Which of 11 bismuth-doped crystals has a change in volume per atom of 2.357 %, to within 0.100 %? Each candidate is calculated in turn with PBE in VASP 6.6.1.

Previously calculated values of the distance to the site's neighbours are as follows for each candidate.

| candidate | crystal structure | defect | mean distance to neighbours (Å) |
|---|---|---|---|
| Cd3Hg2Te5 | R3m | Bi-doped, cell of 30 atoms | 3.0745 |
| SnPbTeS | R3m | Bi-doped, cell of 28 atoms | 3.1770 |
| TiSiC2 | P3m1 | Bi-doped, cell of 48 atoms | 2.2938 |
| S | P3_221 | Bi-doped, cell of 27 atoms | 2.5651 |
| CaPd2Ge2 | I4/mmm | Bi-doped, −1.5% biaxial strain in the (001) plane, cell of 25 atoms | 2.7706 |
| SrMg2FeH8 | P-3m1 | Bi-doped, cell of 36 atoms | 2.3826 |
| CoNi3Si8 | Pm-3m | Bi-doped, cell of 24 atoms | 2.5263 |
| AlGaCdS4 | P2 | Bi-doped, cell of 28 atoms | 2.7598 |
| TiO | P-62m | Bi-doped, cell of 36 atoms | 2.3823 |
| Ba2CuTeO2 | P4/mmm | Bi-doped, cell of 24 atoms | 2.3615 |
| ZnCd2HgTe4 | I-4 | Bi-doped, cell of 32 atoms | 3.0664 |

Candidates are picked using a trend seen in earlier results for bismuth-doped crystals, where a larger distance to the site's neighbours mostly goes with a smaller change in volume per atom. Bi-doped TiO is tried first and gives 4.825 %. As the result is too high, the search moves to a larger distance to the site's neighbours, choosing Bi-doped AlGaCdS4 (2.7598 Å). This gives 3.530 %. A linear estimate from the last two results points to a distance to the site's neighbours of roughly 3.1017 Å. The closest remaining candidate is Bi-doped Cd3Hg2Te5, at 3.0745 Å, which gives 2.430 %. With this result the crystal sought has been found, and the search ends.